Tuning the density of MnSnO3 (R-3) by pressure

This search varies the pressure for MnSnO3 (R-3). The target is a density of 6.37 g/cm³, give or take 0.02 g/cm³. The calculations use rigid-ion Morse in LAMMPS. We can run at 0, 2.5, 5 and 7.5 GPa. No other settings are possible.

The search begins with a run at 0 GPa, which gives 6.05 g/cm³. The value so far is too low. We know that pressure raises the density. This points to 2.5 GPa as the next setting. It gives 6.16 g/cm³. A straight line through the last two runs reaches the target at about 7.3 GPa. The nearest available setting is 7.5 GPa. It gives 6.36 g/cm³. The result lies within the tolerance. No further runs are needed.